The task is to find the share of Ta replaced by V at which TaB2 (P6/mmm) has a density of 5.51 g/cm³, within 0.40 g/cm³. For this, calculations are made with PBEsol in Quantum ESPRESSO. It should be kept in mind that runs are possible at 0, 33.3, 66.7 and 100 % and at no other settings.

First, the calculation is run at 0 %, giving 12.42 g/cm³.

A value that is too high was found at the first setting, which lies at the edge of the available range. All remaining candidates are on one side of it. 33.3 % is therefore chosen, and the result is 10.19 g/cm³.

Since the last step was in the right direction but too short, the next run is made at 100 %, further along. It gives 5.24 g/cm³.

The result is close enough to the target, 5.51 g/cm³, and no further runs are needed. In total, three runs were made.

If the runs are interpolated, exactly 5.51 g/cm³ would be reached at about 96.4 %.